Tuning the density of NbN (rock salt) by pressure

I need the pressure at which NbN (rock salt) has a density of 8.44 g/cm³, with a tolerance of 0.01 g/cm³. To find it I ran PBE calculations in CP2K 2026.2 at several settings. Only the following settings can be run: 0, 4, 8 and 12 GPa.

My first setting was 0 GPa, which gives 8.14 g/cm³. It is known that pressure raises the density. The value I have is too low, so I stepped to 8 GPa on the appropriate side and obtained 8.34 g/cm³. From the last two runs, a linear estimate points to about 12.0 GPa, so I chose 12 GPa as the nearest available setting. It gives 8.44 g/cm³. The result is within tolerance of the target, so no further runs are needed. Total: three runs.